Which of these 13 crystals of space group P3m1 that contain nitrogen has an elastic constant C44 of 79.2 GPa? We accept anything within 3.0 GPa and check candidates one by one with SevenNet-l3i5 calculations in SevenNet.

The table below lists the formation energy for each candidate, taken from earlier calculations.

\begin{tabular}{lr}
\hline
candidate & formation energy (eV/atom) \\
\hline
Y2Sc3GaN6 & -1.508 \\
HfTiVN3 & -1.481 \\
CdSnN2 & 0.344 \\
Zr3VMo2N6 & -0.922 \\
Ti2VCN2 & -1.291 \\
Y2Sc3InN6 & -1.479 \\
NbMoN & -0.455 \\
Ta2VCN2 & -0.761 \\
HfWCN & -0.701 \\
YScAlN3 & -1.484 \\
Y2Sc3AlN6 & -1.655 \\
YScGaN3 & -1.179 \\
Al2Ga4As3N3 & -0.219 \\
\hline
\end{tabular}

We can use a trend from earlier results: among crystals of space group P3m1 that contain nitrogen, when the formation energy goes up, the elastic constant C44 mostly goes down. So when the elastic constant C44 should be lower, we pick a candidate whose formation energy is higher. First up is YScAlN3, with an elastic constant C44 of 102.1 GPa. The result exceeds the target. The next choice, YScGaN3, has a higher formation energy of -1.179 eV/atom and gives 77.1 GPa. This is the crystal we were looking for, so the search ends here.